Calculations with PBE in VASP are used to find the biaxial strain in the (0001) plane at which the band gap of Al4InAs2P3 (R3m) comes to 1.41 eV, within 0.01 eV. For this question, results can be obtained at 0, +0.8, +1.6 and +2.4 % only.

A first run was made at 0 %, giving 1.35 eV. The first run used an extreme setting and gave too low a value. The search can therefore proceed in one direction only, and +0.8 % is selected next. The result is 1.41 eV. The value is accepted, since it falls within the tolerance of the target. The search ends after two runs.